A target volume per atom of 19.5 Å³, with a tolerance of 0.2 Å³, is set for MgS (rock salt). The required share of S replaced by Se is located by calculations with PBE in VASP. No settings other than 0, 50, 75 and 100 % can be used for runs.

The search is started at 100 %, where 20.8 Å³ is obtained. 50 % was chosen next and gave 19.4 Å³. It was selected because the first run, made at an extreme setting, gave a value that was too high, which leaves only the settings on one side. This is within the tolerance, and the search ends after two runs.